This entry determines the pressure at which the density of KClO4 (F-43m) reaches 2.37 g/cm³, within 0.02 g/cm³, using PBE calculations in VASP. The data cover the settings 0, 1.5, 3 and 4.5 GPa and no others.

A first calculation at 0 GPa returns 2.07 g/cm³. At this point the value is too low. From physics, pressure raises the density, so 3 GPa comes next, with a result of 2.37 g/cm³. Here the result is close enough to 2.37 g/cm³ to fall within the tolerance, which ends the search.